At which pressure does Ca2TaBiO6 (I4/m) reach a density of 6.442 g/cm³, within 0.020 g/cm³? We settle this with MACE-MPA-0 calculations done in MACE 0.3.16. The calculations can be done at 0, 2.5, 5 and 10 GPa and at no other settings.

A first run at 2.5 GPa yields 6.582 g/cm³. Our current value was too high. Physics helps here: pressure raises the density. That fixes the side of the next setting, 0 GPa, and the run there gave 6.456 g/cm³. This result is inside the tolerance, so the search is complete.